Problem: find the share of Co replaced by Mn at which the maximum atomic spin moment of Fe4Co3Pt (P4/mmm) reaches 2.76 μB within 0.03 μB. The maximum atomic spin moment is calculated with optB88-vdW in VASP 6.6.1. Before the calculations reported here, each structure was relaxed using PBE. The set of permitted settings is restricted to 0, 33.3, 66.7 and 100 %.

The first run, at 100 %, gives 2.10 μB.
With 33.3 %, the next run gives 2.69 μB. This setting was chosen because the first run, made at the outermost available setting, gave a value below the target, which leaves settings on one side only.
Since the value approached the target without reaching it, the setting is moved further, to 0 %, giving 2.78 μB.
The tolerance is met, and no further runs are needed. The search took three runs.
An interpolation between the runs puts the setting that gives exactly 2.76 μB near 7.4 %.